The aim here is to find the pressure at which the density of Sb (bcc) reaches 7.75 g/cm³ within 0.02 g/cm³, using r2SCAN calculations in VASP 6.6.1. Runs are available at 0, 1, 2 and 4 GPa and at no other settings, which means the setting in question can only be one of these.

At 0 GPa, the first value obtained is 7.53 g/cm³. It is known that pressure raises the density. With the current value too low, this pointed the search toward 1 GPa, and the run there gave 7.64 g/cm³. A straight line through the last two runs reaches the target at about 2.0 GPa, so the nearest available setting, 2 GPa, is taken next and gives 7.75 g/cm³. This lies within the tolerance, so the search ends here after three runs.